### Searching among crystals that contain phosphorus for a chosen minimum direct gap

Which of 10 crystals that contain phosphorus reaches a minimum direct gap of 1.25 eV, within 0.08 eV? To answer this, I computed the minimum direct gap of one candidate at a time with HSE03 in VASP 6.6.1. I took the crystal structures from earlier relaxations performed with PBEsol. The table below gives the known mean atomic mass of every candidate.

| candidate | structure | mean atomic mass (u) |
|---|---|---|
| In4Sb3P | P-4m2 | 106.9 |
| AlIn2P3 | P3m1 | 58.3 |
| VPO5 | C2/m | 23.1 |
| AlInP2 | R3m | 50.9 |
| AlB2AsP2 | Imm2 | 30.9 |
| Ga4Sb3P | P-4m2 | 84.4 |
| Sr3PCl3 | Pm-3m | 57.2 |
| Al4InP5 | R3m | 37.8 |
| Al4Sb3P | P-4m2 | 63.0 |
| B2PN | Pmc2_1 | 16.7 |

Among crystals that contain phosphorus, a higher mean atomic mass has in earlier calculations mostly gone together with a smaller minimum direct gap, and I relied on this to choose the next candidate.

The search opened with Ga4Sb3P, which yielded 0.71 eV.

The result lies below the target, which calls for a lower mean atomic mass. I took Al4Sb3P, at 63.0 u, and its calculation gave 1.27 eV.

The crystal thus meets the criterion, and the search was complete after two runs.